Our task is to find the strain along [110] under uniaxial stress for which the volume per atom of Sn (I4_1/amd) comes to 26.90 Å³, allowing a deviation of 0.01 Å³. The calculations are done with PBE+D3(BJ) in GPAW 26.7.0. Only a fixed set of settings is available for the runs, namely -2.4, -1.6, -0.8 and 0 %.

A first run at 0 % returns 26.99 Å³.

The result so far is too high. Since stretching a crystal usually gives it more volume, the next setting should lie on the side that corrects this, so we ran −0.8 %, which gave 26.90 Å³. The value is within the tolerance, which completes the search after two runs.